**Screening films with (110) faces by band gap**

Calculations with PBEsol in the unnamed code are used to find which of 10 films with (110) faces has a band gap of 3.78 eV, within 0.20 eV. They are made for one candidate at a time. Earlier calculations give the mean nearest-neighbour distance of every candidate. These values are collected in the following table.

| candidate | crystal structure | film | mean nearest-neighbour distance (Å) |
|---|---|---|---|
| Al4In2Cu3Au9(110) | – | 8 Å, Al at the surface | 2.700 |
| K2SiF6(110) | Fm-3m | 8.6 Å | 1.938 |
| GaAlSb2(110) | I-42d | 8.7 Å | 2.645 |
| TiN(110) | rock salt | 8.9 Å | 2.032 |
| LaSO(110) | Cmce | 13.4 Å | 2.225 |
| CuP2(110) | P2_1/c | 3.5 Å | 2.226 |
| AlP(110) | – | 12 Å, P at the surface | 2.343 |
| ZrO2(110) | P2_1/c | 3.6 Å | 1.979 |
| MnRhSb(110) | half-Heusler | 4.2 Å | 2.470 |
| Al4Ni5Cu(110) | P4/mmm | 4.1 Å | 2.416 |

The choice is guided by what earlier results show for films with (110) faces: a larger mean nearest-neighbour distance usually comes with a smaller band gap.

1. The search starts with TiN(110). Its band gap is 0.00 eV.
2. Since the value is too low, the next candidate is K2SiF6(110), with a smaller mean nearest-neighbour distance of 1.938 Å. Its result is 6.86 eV.
3. A linear estimate from the last two results places the target near a mean nearest-neighbour distance of 1.980 Å. The closest candidate left is ZrO2(110), with 1.979 Å. It yields 3.78 eV.

Since the result is within the tolerance, the search has found its crystal.